## Determination of the biaxial strain in the (001) plane giving a set minimum direct gap for BeSO4 (I-4)

Target: a minimum direct gap of 7.253 eV within 0.010 eV for BeSO4 (I-4). Variable: biaxial strain in the (001) plane. Calculations: PBEsol, VASP 6.6.1. Only the settings -2, -1, 0, +1 and +2 % are available for calculation.

First result, at 0 %, is 7.160 eV. The result falls short of the target. To find the direction, a second run is made at +1 %, giving 7.109 eV. A straight line through the last two runs reaches the target at about −1.8 %. The nearest available setting is −2 %, which gives 7.257 eV. The result lies within the tolerance around the target 7.253 eV. The search stops after three runs.